Selection of a crystal by band gap from crystals of space group Fmm2

Which of 9 crystals of space group Fmm2 has a band gap of 2.44 eV, within 0.20 eV? To answer this, HSE06@PBE calculations in GPAW 26.7.0 were run for one candidate at a time. The geometries came from an earlier relaxation with r2SCAN. The candidates and their known mean atomic masses are listed below.

```json
[
  {"candidate": "Si3SnO8", "mean atomic mass (u)": 28},
  {"candidate": "Cs2AgAuBr5Cl", "mean atomic mass (u)": 101},
  {"candidate": "La3GeN3O2", "mean atomic mass (u)": 63},
  {"candidate": "Mg2Ge2SeC2S", "mean atomic mass (u)": 41},
  {"candidate": "Cs2SiCl3F3", "mean atomic mass (u)": 51},
  {"candidate": "ZrSi3O8", "mean atomic mass (u)": 25},
  {"candidate": "Rb2Pt3Se2S2", "mean atomic mass (u)": 109},
  {"candidate": "Cs2AgAuBr3Cl3", "mean atomic mass (u)": 92},
  {"candidate": "Na4Mg2SeS3", "mean atomic mass (u)": 32}
]
```

Among crystals of space group Fmm2, a higher mean atomic mass had mostly gone with a smaller band gap in earlier results. The search used this as a guide, within crystals of space group Fmm2 only. The search began with Si3SnO8, which gave 5.45 eV. The result lay above the target. The next candidate, Cs2AgAuBr3Cl3, had a higher mean atomic mass (92 u) and gave 1.33 eV. Too low. A lower mean atomic mass was sought, and La3GeN3O2, at 63 u, gave 3.29 eV. Search outcome: no match after three runs. Expected mean atomic mass of the wanted crystal, from the data and the search rule: 63 u to 92 u. Untried candidates in that range: none. Closest result: La3GeN3O2, 3.29 eV.